At which pressure does the lattice parameter c of LiInO (P4_222) come to 4.979 Å, within a tolerance of 0.004 Å? To answer this, a series of PBE calculations was run in SIESTA. Calculations are available only at 0, 2, 4, 6 and 8 GPa, so the answer can be given only in terms of these settings.

At 0 GPa, the initial run produces 5.002 Å.

It is established that pressure usually shortens the lattice parameters. As the value found up to this point is too high, the search continued at 4 GPa, where the calculation gave 4.955 Å.

A linear estimate from the two latest runs gives about 2.0 GPa for the target, and the nearest available setting, 2 GPa, produces 4.977 Å.

With this value inside the tolerance, the search is complete, having taken three runs in total.

The table below summarises these runs, each listed in its place in the sequence of the work.

\begin{tabular}{lr}
\hline
pressure (GPa) & c (Å) \\
\hline
0 & 5.002 \\
4 & 4.955 \\
2 & 4.977 \\
\hline
\end{tabular}